The ionisation energy of Sb2SeS2 (single layer) depends on the biaxial strain in its plane, and HSE06@PBE runs in GPAW 26.7.0 are used to find where it reaches 5.64 eV, within 0.01 eV. These calculations start from structures relaxed with another method, r2SCAN. Only the settings -1.5, 0, +1.5 and +3 % are supported for runs.

Starting at 0 %, the run returns 5.58 eV. The value is below the target, and the direction is not yet known. A second run is made at +1.5 %, giving 5.64 eV. This is within the tolerance of the target, and the search ends after two runs.